Which of the crystals of three elements has the wanted elastic constant C12

The elastic constant C12 of 9 crystals of three elements is not yet known. One with 70.2 GPa, within 4.0 GPa, is wanted. They are calculated one at a time with MACE-MPA-0 in MACE 0.3.16. For each candidate, the volume per atom is already known from earlier calculations. The values follow.

| candidate | structure | volume per atom (Å³) |
|---|---|---|
| NbAl5Rh4 | P4/mmm | 14.13 |
| Hf3P2S3 | P-62m | 18.95 |
| AlCuPt6 | P4/mmm | 14.90 |
| SiPbO3 | cubic perovskite | 10.72 |
| NbV2O6 | P-3m1 | 9.96 |
| SnSiO4 | P-3m1 | 22.27 |
| Y6MoO12 | R-3 | 13.95 |
| NbCo6W | P-6m2 | 11.91 |
| PdPt3Si4 | I4mm | 14.34 |

Among crystals of three elements, those with a larger volume per atom mostly have a lower elastic constant C12. Earlier results show this. The search uses it.

1. AlCuPt6 goes first and gives 183.2 GPa.
2. The value is too high. So the next pick is SnSiO4, whose volume per atom is larger, at 22.27 Å³. It gives 62.9 GPa.
3. The result lies below the target. Next is Hf3P2S3, with a smaller volume per atom of 18.95 Å³. It gives 92.7 GPa.

After three runs, the search stops here. The wanted crystal should have a volume per atom from 18.95 Å³ to 22.27 Å³. This follows from the results so far and the search rule. No remaining candidate lies in that window. The closest result was for SnSiO4, with 62.9 GPa.